This section searches 11 crystals that contain hafnium for one whose maximum zone-centre phonon frequency without LO shift equals 640.35 cm⁻¹, allowing a deviation of 20.00 cm⁻¹. Each candidate is calculated separately in UPET with PET-OMat-S. Earlier calculations provide the bulk modulus for every candidate. These values are collected below.

```
candidate   structure  bulk modulus (GPa)
HfTaSiC           R3m               176.9
ZrHfInC         P-6m2               116.5
HfTi7Si7Ge         Pm               143.4
HfCrAs4            Cm               121.4
Hf3Mo2N5         R-3m               268.2
YHfFe4          F-43m                90.6
ErZrHf2          Pmm2                81.7
Zr3Hf2In        P-6m2                92.6
HfTi4C2N3        Imm2               254.4
Hf2AgSb3        P-4m2                86.5
Hf4In2CN        P-3m1               133.0
```

For crystals that contain hafnium, previous results suggest that the bulk modulus and the maximum zone-centre phonon frequency without LO shift tend to rise together: those with a higher bulk modulus mostly have a higher maximum zone-centre phonon frequency without LO shift. This serves as a guide in the present search. The calculation for Zr3Hf2In, taken first, gives 181.15 cm⁻¹. This value is too low, so a crystal with a higher bulk modulus is considered next: HfTi4C2N3, whose bulk modulus is 254.4 GPa. It gives 663.18 cm⁻¹. To lower the result, a candidate with a lower bulk modulus is selected, namely HfTaSiC (176.9 GPa). It yields 626.76 cm⁻¹. As this value is within the tolerance of the target, the search is concluded, and this crystal is the one sought.